Target: band gap of AlGa3In2Sb6 (P3m1) equal to 0.26 eV, tolerance 0.01 eV. Variable: biaxial strain in the (0001) plane. Method: HSEsol. Program: VASP 6.6.1. Structural relaxation was performed separately, with r2SCAN. Runs are available only at the following settings: -0.5, 0, +0.5 and +1 %.

The first run is made at 0 % and gives 0.34 eV.

The value is too high, and the direction of change is not yet known. A second run at -0.5 % gives 0.39 eV.

A straight line through the two most recent results crosses the target at approximately +0.80 %. Calculated at +1 %: 0.21 eV.

From a linear estimate the target lies at about +0.58 %. At +0.5 %, the nearest available setting, the value is 0.26 eV.

This value lies within the tolerance around the target of 0.26 eV, so the search stops here.